A target mean nearest-neighbour distance among crystals that contain antimony

The aim is to find, among 11 crystals that contain antimony, one with a mean nearest-neighbour distance of 2.50 Å, within 0.03 Å. Candidates are calculated one after another with PBEsol in VASP. The known mean atomic masses of the candidates are listed below.

\begin{tabular}{lr}
\hline
candidate & mean atomic mass (u) \\
\hline
TlSbTe2 (R-3m) & 145 \\
Sb3Se8 (R-3) & 91 \\
Au12Pb3Sb (Fmm2) & 194 \\
GaSbAsN (R3m) & 70 \\
InSb (Immm) & 118 \\
ScAg2SbS4 (P2/m) & 64 \\
Ga6Sb2As3P (Cm) & 76 \\
Ba2AuSbS4 (Pmmm) & 90 \\
LiSb3O8 (P2\_1/c) & 42 \\
AgSbTe2 (P4/mmm) & 121 \\
InNi2AuSb (P3m1) & 110 \\
\hline
\end{tabular}

Among crystals that contain antimony, a higher mean atomic mass mostly goes with a larger mean nearest-neighbour distance, according to earlier results. The search uses this as a guide.

The first calculation, for InSb, gives 3.01 Å. That is too high, so the next candidate has a lower mean atomic mass: LiSb3O8, with 42 u. It gives 1.98 Å. Joining the last two results by a straight line suggests a mean atomic mass of about 80 u. Ga6Sb2As3P, at 76 u, is the nearest remaining candidate and gives 2.56 Å. A straight line through the last two results puts the target at a mean atomic mass of about 72 u. Of the remaining candidates, GaSbAsN comes nearest, with 70 u, and gives 2.30 Å. The search ends without a match. Based on the results so far and the rule that guided the search, the wanted crystal should have a mean atomic mass between 70 u and 76 u. None of the untried candidates falls in that range. The closest result was that of Ga6Sb2As3P, at 2.56 Å.